The task is to find which of 10 crystals that contain carbon has a minimum direct gap of 1.295 eV, within 0.200 eV. The minimum direct gap is calculated for one candidate at a time with rev-vdW-DF2 in VASP 6.6.1.

For each candidate, the mean nearest-neighbour distance is already available from earlier calculations. The values are as follows.

```
candidate           mean nearest-neighbour distance (Å)
Zn3CS (R32)                                       2.125
BaPb2C2O6F2 (R-3m)                                1.711
CaC2 (I4/mmm)                                     1.691
SnPbSeC (R3m)                                     2.465
TiPbSeC (R3m)                                     2.162
CO2 (Cmce)                                        1.174
B2CO (P3m1)                                       1.571
MgCN2 (R-3m)                                      1.473
SiC (R3m)                                         1.817
B2SeC (P3m1)                                      1.748
```

Earlier results for crystals that contain carbon show that those with a larger mean nearest-neighbour distance mostly have a smaller minimum direct gap. This guides which candidate to try next. The first candidate is SiC, and its minimum direct gap comes out as 1.692 eV. The target lies below this result, so the search continues with Zn3CS, which has a larger mean nearest-neighbour distance of 2.125 Å. It yields 1.423 eV. This crystal therefore meets the target of 1.295 eV, and the search is complete after two runs.